One at a time, 12 crystals of space group P-6m2 are calculated with r2SCAN in the unnamed code until one reaches a bulk modulus of 206.1 GPa, within 10.0 GPa. For each candidate, the mean nearest-neighbour distance from earlier calculations is as follows:

| candidate | mean nearest-neighbour distance (Å) |
|---|---|
| Hf3MoN4 | 2.23 |
| HfNb3C2N2 | 2.22 |
| ThLuAl6 | 2.83 |
| Mg7Cd | 3.14 |
| W2MoN3 | 2.16 |
| Mo2SiP | 2.46 |
| Nb3MoN4 | 2.19 |
| ScGaIn2O6 | 2.03 |
| InAg2Au | 2.90 |
| ScAlIn2O6 | 2.00 |
| WP2 | 2.26 |
| Ta4NbP5 | 2.53 |

In earlier results for crystals of space group P-6m2, those with a larger mean nearest-neighbour distance mostly have a lower bulk modulus. The choice of candidate follows this trend. The first run, on Mg7Cd, yields 41.9 GPa. Since the result lies below the target, Ta4NbP5 comes next, with a smaller mean nearest-neighbour distance of 2.53 Å. Its value is 206.6 GPa. The target is met by Ta4NbP5, at 206.6 GPa, after two runs.